The question for CuAuSn2 (P-3m1) is at which strain along [1-100] under uniaxial stress its Fermi velocity reaches 11.026 ×10⁵ m/s, within 0.009 ×10⁵ m/s. We answer it with PBE calculations in CP2K. The available settings are -4.5, -3, -1.5 and 0 %, and any answer must come from this list.

At −1.5 %, the starting point, the result is 10.999 ×10⁵ m/s. That is too low, and one run does not tell us which way to go, so we made a second run at −3 %. It gives 10.948 ×10⁵ m/s. The value moved the wrong way, so the next setting is 0 %, on the other side, with a result of 11.021 ×10⁵ m/s. The value is within the tolerance, and we stopped the search at this point, after three runs in total.